A search among films with (100) faces that contain germanium for a given ionisation energy

Among 11 films with (100) faces that contain germanium, one with an ionisation energy of 4.69 eV, within 0.20 eV, is sought. Candidates are calculated one at a time with HSE06@PBE in GPAW 26.7.0. All structures used here had previously been relaxed with PBEsol.

Earlier calculations give the band gap of each candidate, as listed in the table below.

```
candidate       crystal structure              film  band gap (eV)
ZrGeO4(100)                  Cmmm            13.1 Å          2.861
SiGe4(100)                   C2/m  17.2 Å, H-capped          1.276
MgGeN2(100)                Pna2_1             8.2 Å          2.614
GePbSeS(100)               Pmn2_1             8.0 Å          1.384
K3AuGe4(100)                 Pmmn            16.4 Å          0.611
SiGeSn2O8(100)               Cmm2             9.6 Å          2.554
RbGeCl3(100)               P2_1/m            16.4 Å          4.670
Si5Ge(100)                  I-4m2   7.8 Å, H-capped          1.883
HfGeO4(100)                  Cmmm            13.1 Å          2.934
Si2Ge3Sn(100)               I-4m2   8.1 Å, H-capped          1.490
Si3Ge(100)                 Pmn2_1   7.8 Å, H-capped          1.836
```

The choice is guided by earlier results for films with (100) faces that contain germanium, in which the ionisation energy is mostly higher where the band gap is larger.

1. For GePbSeS(100), the first candidate, the ionisation energy comes out as 5.02 eV.
2. Since the result is too high, SiGe4(100) is taken next, with its smaller band gap of 1.276 eV. It gives 4.73 eV.

The crystal sought is thus found, its value meeting the target of 4.69 eV within the tolerance.